### Finding the share of Mg replaced by Cd that gives MgO (rock salt) its target volume per atom

The question for MgO (rock salt) is at which share of Mg replaced by Cd its volume per atom reaches 12.824 Å³, within 0.200 Å³. We answer it with PBE+D3 calculations in CP2K 2026.2. For this study, runs are limited to 0, 25, 50, 75 and 100 %, with nothing in between.

Starting point: 0 %, which gives 9.566 Å³. Run one was already at the end of the range, and the value was too low. That leaves one direction to go, so the next run used 25 %. Result: 10.951 Å³.

A straight line through the last two runs reaches the target at about 59 %. The nearest available setting is 50 %, which gives 11.975 Å³. A linear estimate from the last two points puts the target near 71 %, so we run the closest setting, 75 %, and get 12.838 Å³. Close enough to the target of 12.824 Å³, so we are done after four runs.